Mg2Al3InO8 (Cm): setting mean nearest-neighbour distance by biaxial strain in the (100) plane

Target for Mg2Al3InO8 (Cm): mean nearest-neighbour distance of 1.892 Å, tolerance 0.001 Å. The setting varied is biaxial strain in the (100) plane. Calculations use PET-OMAD-S+D3(BJ) in UPET 0.3.1. We can compute at -2.4, -1.6, -0.8 and 0 %, and at no setting in between.

Starting at 0 %: 1.901 Å. As stretching a crystal usually moves its atoms apart, a value that is too high calls for a step toward -0.8 %. That run gives 1.896 Å. Straight-line estimate: -1.44 %. Next run at -1.6 %, the nearest available, returns 1.892 Å. This is within tolerance of the target, so the search ends.

The table gives all runs described here, in chronological order.

| strain (%) | mean nearest-neighbour distance (Å) |
|---|---|
| 0 | 1.901 |
| -0.8 | 1.896 |
| -1.6 | 1.892 |